Selecting one of the films with (111) faces that contain nickel by its net spin moment per atom

The aim of this search is a net spin moment per atom of 1.38 μB within 0.03 μB among 9 films with (111) faces that contain nickel. The net spin moment per atom of each candidate was calculated individually with PBE in VASP 6.6.1. The crystal structures had been relaxed with PBEsol before these calculations. The density of states near the Fermi level of each candidate is known from earlier calculations and is listed below.

| candidate | crystal structure | film | DOS within 0.2 eV of the Fermi level (states/eV per atom) |
|---|---|---|---|
| Mn2Co3Ni3(111) | – | 8 Å, Co at the surface | 1.246 |
| FeNi3(111) | – | 8 Å, Ni at the surface | 0.827 |
| MnNi3(111) | Cu3Au type | 4.0 Å | 1.110 |
| V2Ni3Si4(111) | – | 9 Å, V at the surface | 0.625 |
| Fe3Ni3Ge2(111) | – | 8 Å, Ni at the surface | 1.071 |
| Fe2Co3Ni3(111) | – | 8 Å, Co at the surface | 0.985 |
| Fe2Ni3Pd3(111) | – | 8 Å, Pd at the surface | 0.778 |
| Fe2Ni3Pt3(111) | – | 8 Å, Pt at the surface | 0.764 |
| Mn2Ni3Pd3(111) | – | 8 Å, Pd at the surface | 1.064 |

For films with (111) faces that contain nickel, earlier calculations show that the net spin moment per atom mostly rises with the density of states near the Fermi level: a higher density of states near the Fermi level usually comes with a larger net spin moment per atom. This guided my choice.

The net spin moment per atom of Mn2Ni3Pd3(111), the first candidate, is 1.17 μB.

The value is below the target. Moving to a higher density of states near the Fermi level, I calculated Mn2Co3Ni3(111), whose density of states near the Fermi level is 1.246 states/eV per atom, and found 1.65 μB.

Linearly, the last two results suggest a density of states near the Fermi level of roughly 1.144 states/eV per atom. The nearest remaining candidate, MnNi3(111) (1.110 states/eV per atom), gives 1.39 μB.

This crystal is therefore the one I was looking for.